## The density of HfTaNbC3 (P3m1) and the strain along [0001] under uniaxial stress needed to hit the target

The question was what strain along [0001] under uniaxial stress brings the density of HfTaNbC3 (P3m1) to 11.78 g/cm³, give or take 0.01 g/cm³. I searched for the answer with PBE in GPAW 26.7.0. The settings available to me are -3, -2, -1 and 0 %, and nothing in between.

My first run, at 0 %, gave 11.61 g/cm³.

The value so far was too low. Since stretching a crystal usually lowers its density, I knew which side to go to, and the next run at -2 % gave 11.72 g/cm³.

A linear estimate from the two latest runs gives about -3.1 %. The nearest available setting is -3 %, and there the result was 11.78 g/cm³.

This meets the target of 11.78 g/cm³ within the tolerance, and I ended the search after three runs.